### Target band gap of SiC (wurtzite): determination of the required thickness of a hydrogen-capped film with (10-10) faces

At which thickness of a hydrogen-capped film with (10-10) faces does the band gap of SiC (wurtzite) come to 3.71 eV, within 0.03 eV? This is answered by HSE06 calculations carried out in VASP 6.6.1. All structures had been relaxed with r2SCAN before the values were calculated. The settings available for runs are limited to 8, 10.7, 13.3 and 16 Å.

At 16 Å, a value of 3.48 eV is obtained. The opening run at the outermost setting gave too low a value. The search was accordingly continued on the only side left, with 10.7 Å, for which 3.72 eV was obtained. With this, 3.71 eV is matched within the tolerance after two runs, and the search is closed.